Target effective electron mass within a set of crystals of space group I-4

Which of 11 crystals of space group I-4 has an effective electron mass of 0.572 mₑ, within 0.020 mₑ? We calculate the effective electron mass for one candidate at a time, with PBE+D3 in CP2K. For each candidate, the band gap from earlier calculations is listed below.

<table>
<tr><th>candidate</th><th>band gap (eV)</th></tr>
<tr><td>MgCdSi2As4</td><td>1.106</td></tr>
<tr><td>LiIn2AgTe4</td><td>0.779</td></tr>
<tr><td>BaSrAu4O8</td><td>1.445</td></tr>
<tr><td>LiIn2AgSe4</td><td>0.782</td></tr>
<tr><td>ZnIn2S4</td><td>1.518</td></tr>
<tr><td>BPO4</td><td>7.317</td></tr>
<tr><td>ZnCdBi4S8</td><td>1.078</td></tr>
<tr><td>Al2CuAgS4</td><td>1.669</td></tr>
<tr><td>AlInCu2Te4</td><td>0.437</td></tr>
<tr><td>GaPO4</td><td>4.555</td></tr>
<tr><td>AlPO4</td><td>5.843</td></tr>
</table>

Earlier results show that for crystals of space group I-4 the band gap and the effective electron mass mostly rise together: a larger band gap, a larger effective electron mass. The choice follows this rule.

Run 1, AlPO4: 0.544 mₑ.

This is too low, so next is a crystal with a larger band gap: BPO4, with 7.317 eV. It gives 0.585 mₑ.

At 0.585 mₑ, BPO4 meets the target after two runs.